At which strain along [001] under uniaxial stress does the density of BaCaTi2O6 (P4/mmm) reach 5.06 g/cm³, within 0.01 g/cm³? Calculations with PBEsol in Quantum ESPRESSO 7.5 answer this. Calculations can be done for -2, -1, 0, +1 and +2 % and for no other setting.

We start at 0 %. The result is 5.12 g/cm³. The current value is too high. The next setting follows from physics, because stretching a crystal usually lowers its density. We choose +1 %. It yields 5.09 g/cm³. By a linear estimate, the target lies at about +2.0 %. The next run is at +2 %, the nearest available setting. It yields 5.06 g/cm³. This result meets the target. The search stops after three runs.

The runs appear below in the order in which they were carried out.

\begin{tabular}{lr}
\hline
strain (\%) & density (g/cm³) \\
\hline
0 & 5.12 \\
1 & 5.09 \\
2 & 5.06 \\
\hline
\end{tabular}